We sought, among 11 crystals that contain iodine, a crystal with a maximum zone-centre phonon frequency without LO shift of 68.8 cm⁻¹ to within 8.0 cm⁻¹. Candidates were calculated one after another with PBE using VASP. As a starting point, the table below lists the bulk modulus of each candidate as obtained in earlier calculations.

```json
[
  {"candidate": "Na3I2Cl (P-3m1)", "bulk modulus (GPa)": 17.54},
  {"candidate": "Ca3PI3 (Pm-3m)", "bulk modulus (GPa)": 31.28},
  {"candidate": "KTlI2 (P-3m1)", "bulk modulus (GPa)": 11.93},
  {"candidate": "CsTlI2 (P-3m1)", "bulk modulus (GPa)": 10.56},
  {"candidate": "Hf2Sn2PI (P4mm)", "bulk modulus (GPa)": 90.22},
  {"candidate": "Ca4AsPI2 (C2/m)", "bulk modulus (GPa)": 32.01},
  {"candidate": "CsTlIBr (P4/mmm)", "bulk modulus (GPa)": 11.04},
  {"candidate": "CaCdAsI (Pmm2)", "bulk modulus (GPa)": 18.51},
  {"candidate": "RbI (CsCl type)", "bulk modulus (GPa)": 11.18},
  {"candidate": "CsRbICl (P4mm)", "bulk modulus (GPa)": 8.55},
  {"candidate": "KNaHI (P4mm)", "bulk modulus (GPa)": 11.81}
]
```

The choice of candidates was guided by earlier results for crystals that contain iodine, in which a higher bulk modulus mostly goes with a higher maximum zone-centre phonon frequency without LO shift.

The calculation for KTlI2, taken first, gives 105.8 cm⁻¹. To lower the result, we selected a crystal with a lower bulk modulus: CsTlI2, at 10.56 GPa. Its calculation yields 63.9 cm⁻¹. With the tolerance met, this crystal is identified as the one sought.